### Searching among selenium-doped crystals for a given change in volume per atom

There are 10 selenium-doped crystals to choose from. We want one whose change in volume per atom is 6.5 %, within 0.2 %, and we calculate one candidate at a time with PBE in Quantum ESPRESSO.

Before we begin, it helps to see what is known. Earlier calculations give the following distances to the site's neighbours for the candidates.

| candidate | crystal structure | defect | mean distance to neighbours (Å) |
|---|---|---|---|
| RbCl | R-3m | Se-doped, +1% biaxial strain in the (111) plane, cell of 32 atoms | 3.55 |
| Sc5AlN6 | C2/m | Se-doped, cell of 24 atoms | 2.46 |
| Si2GeN4 | I-42d | Se-doped, cell of 28 atoms | 2.31 |
| WC | WC type | Se-doped, −3% biaxial strain in the (0001) plane, cell of 36 atoms | 2.33 |
| ZnS | wurtzite | Se-doped, cell of 36 atoms | 2.45 |
| Ga4P3N | P-43m | Se-doped, cell of 32 atoms | 2.60 |
| Ga3As2P | P3m1 | Se-doped, cell of 24 atoms | 2.61 |
| Cd3HgTe4 | R3m | Se-doped, cell of 32 atoms | 2.74 |
| Si5GeN8 | Pm | Se-doped, cell of 28 atoms | 2.22 |
| ZrTiN | Cmmm | Se-doped, cell of 24 atoms | 2.44 |

Earlier results for selenium-doped crystals show that those with a larger distance to the site's neighbours mostly have a smaller change in volume per atom. We use this to guide the choice. The first candidate is Se-doped RbCl, which gives 0.9 %. Too low. To bring the value up, we move to a smaller distance to the site's neighbours. The next candidate is Se-doped Cd3HgTe4 with 2.74 Å, and it gives −1.2 %. The rule of thumb fails for Se-doped Cd3HgTe4. Its result lies further from the target, so the distance to the site's neighbours does not tell the whole story. We go on. We are below the target, so the next crystal should have a smaller distance to the site's neighbours. Se-doped Si5GeN8 fits, with 2.22 Å, and gives 6.4 %. That is close enough to 6.5 %, and the search ends with this crystal.